The volume per atom of BaZrO3 (cubic perovskite) as a function of the share of Zr replaced by Hf

The task is to find the share of Zr replaced by Hf that brings the volume per atom of BaZrO3 (cubic perovskite) to 14.352 Å³, within 0.020 Å³. Each run is a calculation with LDA in VASP 6.6.1. The choice of setting is limited. A run can be made at 0, 25, 50 and 75 % only.

The search starts at 50 %, which gives 14.219 Å³. The value is too low, but one run gives no direction. A further run at 25 % is needed. It yields 14.313 Å³. Progress was made, but not enough. Moving further, to 0 %, we obtain 14.407 Å³. Neither 0 % nor 25 % gives a result within the tolerance, although the target of 14.352 Å³ lies between them. No other setting lies in between. The closest result is 14.313 Å³, from 25 %. A straight line between the two points meets the target near 15 %.